Our candidates are 8 crystals of four elements. The goal is a formation energy of -3.3743 eV/atom, within 0.1000 eV/atom. Each calculation uses PBE in SIESTA and covers one crystal.

The table below lists the volume per atom for every candidate, taken from earlier calculations.

```
candidate           volume per atom (Å³)
ZnSiAsP (R3m)                     21.394
TiNbPb2O6 (P4/mmm)                13.099
Sc2Hf4FeSb2 (Amm2)                21.079
BaCaZr2O6 (P4/mmm)                14.674
Ba4SnPbO8 (P2/m)                  18.061
Y2PTe2S (P-3m1)                   25.002
Hf2Si2PI (P4mm)                   20.112
SrLaAlO4 (I4mm)                   13.024
```

Earlier results give us a rule of thumb for crystals of four elements. When the volume per atom is larger, the formation energy is mostly higher too. This guides which candidate we try.

Our first calculation is for Ba4SnPbO8. It gives -2.2450 eV/atom.

Too high. The next candidate should have a smaller volume per atom. We choose BaCaZr2O6, whose volume per atom is 14.674 Å³, and get -3.3249 eV/atom.

So the search ends here, after two runs. This is the crystal we wanted.